**Finding the biaxial strain in the (0001) plane that gives TiMnO3 (R-3) a target maximum atomic spin moment**

I look for the biaxial strain in the (0001) plane at which the maximum atomic spin moment of TiMnO3 (R-3) comes to 4.57 μB, within 0.01 μB, using PBE in CP2K. The geometries used here had been relaxed with PBEsol in advance. I could only run the calculations at -4.5, -3, -1.5 and 0 %.

I start at 0 %, which gives 4.65 μB. At the extreme setting used first, the computed value is too high. The remaining settings lie on a single side, and -1.5 % is taken next. It gives 4.61 μB. A linear estimate gives about -3.0 %. The nearest setting to that is -3 %, where the result is 4.57 μB. That is close enough to the target of 4.57 μB, and the search ends here.

I collect the runs from this section in the following table, in chronological order.

| strain (%) | max. spin moment of an atom (μB) |
|---|---|
| 0 | 4.65 |
| -1.5 | 4.61 |
| -3 | 4.57 |